# The mean nearest-neighbour distance of CsTlBr3 (cubic perovskite) as a function of the share of Br replaced by I

To find the share of Br replaced by I for which the mean nearest-neighbour distance of CsTlBr3 (cubic perovskite) equals 3.19 Å within 0.01 Å, we run a series of MACE-MPA-0 calculations in MACE 0.3.16. Runs can be carried out at 0, 33.3, 66.7 and 100 % but not in between or beyond these settings.

A first calculation at 100 % yields 3.42 Å. With the first run already at an end of the range and its value too high, there was just one direction left to go. Moving that way to 33.3 % gave 3.24 Å. A linear estimate from the last two results puts the target near 15 %. We therefore run at 0 %, the closest available setting, and obtain 3.19 Å. The result falls within the tolerance, which completes the search in three runs.